Runs with PBEsol in VASP were used to locate the strain along [111] under uniaxial stress at which the minimum direct gap of MgO (rock salt) equals 4.554 eV to within 0.020 eV. Only 0, +1, +2 and +3 % are available as settings for the runs.

A first calculation at +2 % returns 4.446 eV.

This falls short of the target. A second run at 0 % is needed to see which way to move, and it gives 4.650 eV.

From the last two runs, a linear estimate lands at about +0.9 %. At +1 %, the closest setting available, the result is 4.551 eV.

That meets the target within the tolerance, and the search ends there.